Search over biaxial strain in the (0001) plane for the target minimum direct gap of BN (P6_3/mmc)

The task is to determine the biaxial strain in the (0001) plane that brings the minimum direct gap of BN (P6_3/mmc) to 3.62 eV within 0.01 eV. All runs use PBE in CP2K 2026.2. Before these calculations, all structures had been relaxed with rev-vdW-DF2. The set of permitted settings is -1.5, -1, -0.5 and 0 %. Runs outside this set are not possible.

The first run, at 0 %, gives 3.53 eV.

Result of the first run, made at an extreme setting: too low. This leaves settings on one side only. −0.5 % is run next and gives 3.57 eV.

From a straight line through the two latest results, the target falls at roughly −1.13 %. The closest available setting is −1 %. It yields 3.61 eV.

The result meets the target of 3.62 eV within tolerance. The search ends after three runs.